At what biaxial strain in the (10-10) plane does the strain normal to the plane of LiNbO2 (P6_3/mmc) come to −0.7 %, within 0.1 %? To find out, we ran r2SCAN calculations in the unnamed plane-wave code at several settings. Only the settings -2, -1, +1 and +2 % are available for runs, so the search is limited to these.

At −2 %, the first calculation yields 0.8 %.

Our current value is too high. Physics points the way here: a crystal that is stretched in a plane usually gets thinner across it. Following that, we moved to −1 % and obtained 0.4 %.

From a straight line through the previous two points, the target should lie at roughly +1.8 %. Running at the nearest setting, +2 %, gives −0.7 %.

The result is within the tolerance, which completes the search after three runs.